### The mean nearest-neighbour distance of crystals of space group R3 and the search for a target value

I wanted to find out which of 13 crystals of space group R3 had a mean nearest-neighbour distance of 2.556 Å, within 0.030 Å. The candidates were calculated one at a time with PBEsol in VASP. The known mean atomic mass of the candidates is listed in the next table.

| candidate | mean atomic mass (u) |
|---|---|
| MnBe3Au3Hg | 109.2 |
| CuAuSn2 | 124.5 |
| BaSrScNbO6 | 45.9 |
| V3MoO6 | 34.5 |
| TaWMoAs3 | 114.3 |
| Co6PdPtSi8 | 55.0 |
| NiPt3Si4 | 94.5 |
| Li2TaAsO6 | 36.6 |
| ScAlGaInSe6 | 73.0 |
| MgCdSiGeO6 | 33.3 |
| Zr3Si3N8 | 33.6 |
| SrCe2PbO6 | 67.1 |
| ZnCdSi2O6 | 33.0 |

For crystals of space group R3, earlier results had shown that a higher mean atomic mass mostly went with a larger mean nearest-neighbour distance. The next candidate was chosen with this in mind.

For the first candidate, NiPt3Si4, the mean nearest-neighbour distance was 2.389 Å.

This was too low, so a crystal with a higher mean atomic mass was chosen next: TaWMoAs3, whose mean atomic mass was 114.3 u. It gave 2.556 Å.

This crystal was therefore the one sought, found after two runs.